In this example, the question is at which biaxial strain in the (0001) plane the mean nearest-neighbour distance of SiC (P6_3mc) reaches 1.896 Å, within 0.001 Å. To answer it, we run calculations with PBEsol in GPAW 26.7.0. You cannot pick any value you like here. Runs are possible at 0, +1.5, +3 and +4.5 %, and at no other settings.

Starting at 0 %, the result is 1.889 Å.
So far the value is too low. Since stretching a crystal usually moves its atoms apart, the next setting should lie on the side this points to, so we try +3 %. It gives 1.898 Å.
Since the results at 0 % and +3 % fall on either side of the target, +1.5 % is a sensible next step. It gives 1.896 Å.
Here the result matches the target of 1.896 Å within the tolerance, and the search ends.